The task is to find, among 13 crystals of space group Immm, one with a longitudinal speed of sound of 6.327 km/s within 0.200 km/s. Each candidate is calculated in turn with PBEsol in the unnamed code.

The volume per atom of each candidate is known from earlier calculations:

| candidate | volume per atom (Å³) |
|---|---|
| Sn3PbSeS3 | 24.84 |
| Nb2NiSi2 | 13.97 |
| Mg2VO3 | 9.35 |
| AlMo3 | 15.10 |
| NiRh2 | 12.54 |
| Pb3Se2S | 27.51 |
| Sc4InN5 | 11.43 |
| Sc2TeS2 | 24.14 |
| Sc4AlN5 | 10.63 |
| YSc4N5 | 11.80 |
| Mg2SnS3 | 19.85 |
| SrCd2O3 | 14.71 |
| Sc4GaN5 | 10.84 |

For crystals of space group Immm, earlier results suggest that a larger volume per atom mostly comes with a lower longitudinal speed of sound. The candidates are picked with this in mind.

For Mg2VO3, the first candidate, the calculation gives 8.704 km/s. Above the target: a larger volume per atom is needed, and AlMo3, at 15.10 Å³, gives 6.523 km/s. Here the crystal meets the target of 6.327 km/s, and no further candidates need checking.